Among 15 crystals of space group P-3m1, one is sought whose effective hole mass equals 0.37 mₑ to within 0.05 mₑ. Candidates are calculated one by one with PBE in GPAW 26.7.0. The band gap of each candidate is known from earlier calculations and is listed below.

| candidate | band gap (eV) |
|---|---|
| Sr2CaO3 | 3.41 |
| HfTi2Pb3O9 | 2.14 |
| RbAgI2 | 2.15 |
| Ba2MgBr6 | 2.68 |
| RbAgCl2 | 2.52 |
| AlInCu2Se4 | 0.51 |
| KAg3O2 | 1.25 |
| TiSiO4 | 3.28 |
| BaNa2S2 | 2.92 |
| Na3I2Br | 3.31 |
| RbAgBr2 | 2.17 |
| Sr3Ti2SnO9 | 2.52 |
| AlInCu2S4 | 1.19 |
| KAgBr2 | 2.22 |
| Sc3C2I | 0.30 |

Previous results for crystals of space group P-3m1 relate the two properties. Those with a larger band gap mostly have a larger effective hole mass, and this directs the choice.

The first candidate is HfTi2Pb3O9. Its effective hole mass comes out as 0.51 mₑ.

This is too high, so a crystal with a smaller band gap is next: KAg3O2, with 1.25 eV. It gives 0.76 mₑ.

Contrary to the expected tendency, KAg3O2 lies further from the target than before. The band gap alone does not decide the outcome, and the search goes on. To bring the value down, a candidate with a smaller band gap is taken: AlInCu2Se4, at 0.51 eV. The result is 0.63 mₑ.

The result exceeds the target. The next candidate should have a smaller band gap, and Sc3C2I, at 0.30 eV, is chosen. It yields 0.37 mₑ.

This is the crystal sought. The search ends after four runs.